We have 12 crystals that contain cadmium and want one whose Young's modulus is 43.27 GPa, give or take 1.00 GPa. The Young's modulus is calculated with MACE-MPA-0 in MACE, one candidate at a time.

For each candidate, the formation energy is known from calculations done before. The values are:

```
candidate    structure  formation energy (eV/atom)
Nb2Cd3Sb4        P-43m                       0.156
Be2Cd4Se3S3       P3m1                      −0.589
SrCaCd4Sb4        C2/m                      −0.492
PrCd3            Fm-3m                      −0.321
Mg2ZnCdS4           Cm                      −1.067
Zn3CdSiSnO8        R3m                      −1.726
Nb2Cd3P4         P-43m                      −0.078
CdPb3Te2Se2     P2_1/m                      −0.462
Ga2Cd3O6           R3m                      −1.433
CdSnO3            C2/m                      −1.506
Zn4CdSeS4          R3m                      −0.741
CdSnSb2          I-42d                      −0.037
```

Earlier results for crystals that contain cadmium show that those with a higher formation energy mostly have a lower Young's modulus. We use this to guide the choice. The first candidate is CdSnSb2, and it gives 31.68 GPa. That is too low, so we moved to a crystal with a lower formation energy: Be2Cd4Se3S3, at −0.589 eV/atom. It gives 46.94 GPa. Drawing a straight line through the two latest results, the target should sit at a formation energy of roughly −0.456 eV/atom. Among those left, CdPb3Te2Se2 is nearest at −0.462 eV/atom. Its result is 43.86 GPa. That matches the target of 43.27 GPa, so this crystal is our answer and the search is done.